For LaFeO3 (R-3c), the pressure that gives a mean nearest-neighbour distance of 2.0206 Å within 0.0020 Å is determined with PBEsol, using VASP. The available settings are limited to 0, 4, 8 and 12 GPa.

The search is started at 8 GPa, where 2.0093 Å is obtained. The value obtained so far is too low. Since pressure usually brings the atoms closer together, 4 GPa was run next, and 2.0209 Å was obtained. The tolerance is met, and the search is concluded after two runs.